**How the strain along [0001] under uniaxial stress sets the mean nearest-neighbour distance of Si5Ge (P3m1)**

In this example, the question is at which strain along [0001] under uniaxial stress the mean nearest-neighbour distance of Si5Ge (P3m1) reaches 2.3661 Å, within 0.0020 Å. To answer it, we run calculations with PBE in GPAW. For this question, the allowed settings are -2, -1, 0, +1 and +2 %. A run at any other setting is not possible.

As a first run, we take -2 %. This gives 2.3573 Å. So far the value is too low. Since stretching a crystal usually moves its atoms apart, the next setting should lie on the side this points to, so we try -1 %. It gives 2.3667 Å.

We are now within the tolerance, which ends the search after two runs. For a finer answer, interpolation between the runs puts exactly 2.3661 Å at roughly -1.06 %.